### The ionisation energy of films that contain aluminium and a search for a chosen value

The question here was which of the 12 films that contain aluminium reaches an ionisation energy of 5.814 eV to within 0.100 eV. I used PBE in Quantum ESPRESSO and calculated the candidates one after the other. The crystal structures used here had already been relaxed with PBEsol. Earlier calculations give the band gap for every candidate. I list them below.

| candidate | crystal structure | film | band gap (eV) |
|---|---|---|---|
| AlSb(110) | – | 13 Å, Sb at the surface | 0.6 |
| AlIn2N3(010) | Imm2 | 20.3 Å | 0.6 |
| GaAlSb2(11-20) | R3m | 13.0 Å | 0.6 |
| Y3Al3Se2O7(11-20) | – | 8 Å, Se at the surface | 2.6 |
| Al3Ga2AsP4(010) | Cm | 7.8 Å | 1.2 |
| GaAlN2(110) | P4/mmm | 4.1 Å | 1.1 |
| Ga3AlN4(010) | Cm | 7.9 Å | 2.0 |
| Al2SbAs(11-20) | R3m | 12.6 Å | 0.7 |
| Sc2Al8O15(0001) | – | 11 Å, Sc at the surface | 1.8 |
| Al3BiAs2(100) | I-4m2 | 4.2 Å | 1.0 |
| TaAlO4(001) | C2/m | 12.3 Å | 3.9 |
| AlGaInN3(010) | Cm | 14.7 Å | 1.3 |

Earlier results for films that contain aluminium show that those with a larger band gap mostly have a higher ionisation energy. I used this to guide my choice.

For AlGaInN3(010), the first candidate, I got an ionisation energy of 5.225 eV.

Since the result was below the target, I moved to a larger band gap and tried Sc2Al8O15(0001) (1.8 eV), which gave 2.965 eV.

The result for Sc2Al8O15(0001) moved away from the target, against the rule of thumb, so the band gap is clearly not all that matters. I continued the search anyway. Because the result was too low, I looked for a larger band gap and chose Y3Al3Se2O7(11-20) at 2.6 eV. I got 6.912 eV.

The value was too high. I therefore picked Ga3AlN4(010), with a smaller band gap of 2.0 eV, and got 5.753 eV.

I took this crystal as the answer, having made four runs.